The task is to find which of 16 crystals that contain indium has a band gap of 1.1 eV, within 0.1 eV. The band gap is calculated for one candidate at a time, with WC in GPAW 26.7.0. The calculations use crystal structures that had already been relaxed with another method, PBE.

The following list gives the known mean atomic mass for all candidates.

```
candidate     structure  mean atomic mass (u)
AlIn5P6              Pm                 65.58
Sr2Al3InS8           Pm                 44.82
Ga2InN3              R3                 49.38
AlGaInP3           P3m1                 50.74
Sc2InN3            C2/m                 41.13
GaInSbN            P3m1                 80.08
YAlInN3            Imm2                 45.45
InAlN2             R-3m                 42.45
AlGa2In3AsP5         P1                 61.72
AlInO3             R-3c                 37.96
SrIn2S4            Cccm                 63.64
Ga2InSb2As        I-4m2                 95.45
InFeO3              R-3                 43.73
In4Au              Ccce                131.25
In2CuAg4Au         Pmm2                115.20
AlInP2              R3m                 50.94
```

Since earlier results for crystals that contain indium show that a higher mean atomic mass mostly comes with a smaller band gap, we choose the next candidate with this in mind.

The first candidate is Ga2InN3, whose band gap comes out at 0.7 eV. Since the result is below the target, we turn to a crystal with a lower mean atomic mass, namely Sc2InN3 (41.13 u). It gives 1.4 eV. A linear estimate based on the last two results gives a mean atomic mass of about 44.67 u, and Sr2Al3InS8, with 44.82 u, is closest among the remaining candidates. Its result is 2.9 eV. The result for Sr2Al3InS8 moved away from the target, against the rule of thumb, so the mean atomic mass is not all that counts. The search continues nonetheless. Since the result is above the target, we turn to a crystal with a higher mean atomic mass, namely YAlInN3 (45.45 u). It gives 1.2 eV. This is the crystal we were looking for, so the search ends here after four runs.